For InP (zinc blende), I look for the strain along [001] under uniaxial stress that brings the density to 4.735 g/cm³, with a tolerance of 0.004 g/cm³. Each run is a PBEsol calculation in Quantum ESPRESSO. The settings at which I am able to carry out runs are -3, -1.5, 0, +1.5 and +3 %.

A run at 0 % comes first, and it yields 4.779 g/cm³. My result is too high at this point. Since stretching a crystal usually lowers its density, the next setting should be +1.5 %. It gives 4.758 g/cm³. A straight line through the last two runs reaches the target at about +3.1 %. The nearest setting available is +3 %, which gives 4.737 g/cm³. That meets the tolerance, and the search is complete.

For reference, here are all the runs from this section, in the order I carried them out.

```
strain (%)  density (g/cm³)
0                     4.779
1.5                   4.758
3                     4.737
```